Searching crystals of space group Cm for a given bulk modulus

Which of 11 crystals of space group Cm has a bulk modulus of 44.25 GPa, within 1.00 GPa? Candidates are calculated one by one with r2SCAN+rVV10 in the unnamed plane-wave code. Below, the volume per atom of each candidate, taken from earlier calculations.

```
candidate      volume per atom (Å³)
ZnBe3Te2SeS                  20.225
W4Te5S3                      22.968
Ge7SnTe4                     28.665
Ge3Sn5Te4                    32.655
W2Te3S                       23.968
Al3In3Bi3AsP2                28.883
GeSnPb6Se8                   30.526
ZnBe3TeSe2S                  18.918
W4Te3S5                      21.038
MgSn3O4                      15.854
Al3In3Bi3As2P                29.366
```

The choice rests on earlier results for crystals of space group Cm. There, the bulk modulus is mostly lower where the volume per atom is larger.

To begin, W2Te3S was calculated. It gives 41.85 GPa. Too low. A crystal with a smaller volume per atom comes next: W4Te5S3, at 22.968 Å³. It gives 43.95 GPa. Done in two runs: this crystal is the one that was looked for.